Suppose we want the mean nearest-neighbour distance of Sb (R-3m) to be 2.9176 Å, within 0.0004 Å. At which strain along [11-20] under uniaxial stress does this happen? We find out through calculations with r2SCAN, run in the unnamed code. Only 0, +0.5, +1 and +1.5 % are available as settings for the runs, and any answer must be chosen from among them.

At +1.5 %, the starting point of the search, the result is 2.9130 Å.

Since the first run sat at the edge of the available settings and its value was too low, all remaining candidates lie on one side. Of these, +1 % comes next, and it gives 2.9151 Å.

From a linear estimate based on the latest two runs, the target should be reached at about +0.40 %. We choose +0.5 % as the nearest setting and obtain 2.9179 Å.

That result is close enough to the target, 2.9176 Å, and the search ends after three runs.